At what biaxial strain in the (111) plane does the minimum optical phonon frequency of NbRh3 (Cu3Au type) reach 138.5 cm⁻¹, within 0.5 cm⁻¹? We answer this with r2SCAN calculations in the unnamed code. Runs are limited to -3, -2, -1 and 0 %, and no intermediate settings are available.

At -2 %, the starting point, the result is 142.5 cm⁻¹. Because this is above the target and one run cannot show the trend, a second run at 0 % is needed. It yields 147.5 cm⁻¹. Drawing a straight line through the two most recent points gives about -3.6 % for the target. The closest setting we can use is -3 %, and it yields 138.3 cm⁻¹. The result is within the tolerance of the target value, so no further runs are needed.